Runs with PET-OMat-S in UPET are to find the share of Si replaced by Pb at which the mean nearest-neighbour distance of SiSn (Cm) is 2.5423 Å, within 0.0200 Å. Choice of setting is restricted to 0, 25, 50, 75 and 100 %.

Start at 50 %, giving 2.7185 Å. The value is above target. One run does not show which way to go, so 0 % is tried next, giving 2.5344 Å.

This is within tolerance, and the search ends after two runs. An interpolation between runs puts exactly 2.5423 Å at about 2.1 %.